This report covers a search among 14 crystals that contain arsenic for a volume per atom of 17.8 Å³ within 0.4 Å³. Each candidate is calculated separately with r2SCAN in the unnamed plane-wave code. The table below gives the mean atomic mass of every candidate, known in advance.

| candidate | structure | mean atomic mass (u) |
|---|---|---|
| BaRu2As2 | I4/mmm | 98 |
| CaAl4As4Se | R3m | 53 |
| In2B3As2P3 | R3m | 50 |
| Al6As5P | Cm | 47 |
| ZrAsN2Cl | I-4m2 | 46 |
| Al2B4Sb2AsP3 | Cm | 42 |
| SrCuAs | P6_3/mmc | 75 |
| Ga5AsP4 | I-4 | 55 |
| Ga6SbAs4P | P3m1 | 73 |
| Ga5As2P3 | Imm2 | 59 |
| Al3In3SbAs4P | Cm | 73 |
| MgGeAsN | P3m1 | 46 |
| GaInAsP | Pmc2_1 | 73 |
| BaHfAs2 | R-3m | 116 |

For crystals that contain arsenic, earlier results link a higher mean atomic mass to a mostly larger volume per atom. The next candidate is chosen on that basis. Starting with Ga5AsP4, the calculated volume per atom is 20.7 Å³. This is too high, so a crystal with a lower mean atomic mass is next: Al2B4Sb2AsP3, with 42 u. It gives 17.2 Å³. Too low. Moving to a higher mean atomic mass, MgGeAsN (46 u) is calculated and yields 17.9 Å³. This is the crystal that was looked for, and the search ends.